At which biaxial strain in the (001) plane does the mean nearest-neighbour distance of Si2GeSnO8 (Cmm2) come to 1.8114 Å, within 0.0008 Å? The question was answered with r2SCAN calculations carried out in VASP. Runs are available at -3, -2, -1 and 0 % and at no other settings, which means the setting in question can only be one of these.

At 0 %, the first value obtained is 1.8144 Å. It is known that stretching a crystal usually moves its atoms apart. With the current value too high, this pointed the search toward -1 %, and the run there gave 1.8113 Å. Since the value is within the tolerance, the search ends at this run, having used two runs in total. By interpolation between the runs, exactly 1.8114 Å would fall at about -0.97 %.